At which pressure does the density of SnAs (rock salt) reach 7.10 g/cm³, within 0.02 g/cm³? Calculations with PBEsol in Quantum ESPRESSO answer the question. Calculations are available only at 0, 1, 2, 3 and 4 GPa.

The first run, at 3 GPa, gives 7.17 g/cm³.

The value found up to this point is too high. Pressure raises the density, so the search moves to 2 GPa, where the result is 7.09 g/cm³.

This meets the target of 7.10 g/cm³ within the tolerance, which ends the search.

To hit exactly 7.10 g/cm³, interpolation between the runs suggests a setting of about 2.12 GPa.